### How pressure controls the elastic constant C44 of MgGeO3 (R-3)

Goal of this search: an elastic constant C44 of 108 GPa for MgGeO3 (R-3), with a tolerance of 1 GPa. The setting varied is pressure. Calculations use PBEsol in VASP 6.6.1. Each run must use one of the listed settings. These are 0, 4, 8 and 12 GPa.

We start at 0 GPa. The result is 86 GPa. At the end of the range, the first run gave a value that is too low. That leaves settings on one side only. Next is 4 GPa, which gives 94 GPa. By a straight line through the last two points, the target lies at about 11.0 GPa. The run at 12 GPa, the nearest setting, gives 108 GPa. This is within the tolerance. The search ends.